To find a crystal with a mean nearest-neighbour distance of 2.382 Å within 0.020 Å among 9 crystals of three elements, candidates are calculated one after another with SevenNet-0 in SevenNet. For all candidates, the mean atomic mass is available beforehand:

| candidate | mean atomic mass (u) |
|---|---|
| CrW2O9 (Cmmm) | 47.0 |
| Zn2SeS (P6_3mc) | 60.4 |
| GdPd2P2 (I4/mmm) | 86.4 |
| Mg5SnO6 (C2/m) | 28.0 |
| NiSiAs (half-Heusler) | 53.9 |
| InCuO (Cmme) | 64.8 |
| Na4SiO4 (P-1) | 20.4 |
| SnSiO4 (P321) | 35.1 |
| Hf4CN (Cmmm) | 123.3 |

Within crystals of three elements, those with a higher mean atomic mass have mostly shown a larger mean nearest-neighbour distance in earlier results, and the selection follows this rule.

For Mg5SnO6, the first candidate, the result is 2.129 Å. This is too low, so a crystal with a higher mean atomic mass is next: Zn2SeS, with 60.4 u. It gives 2.392 Å. This crystal is the one sought, which ends the search after two runs.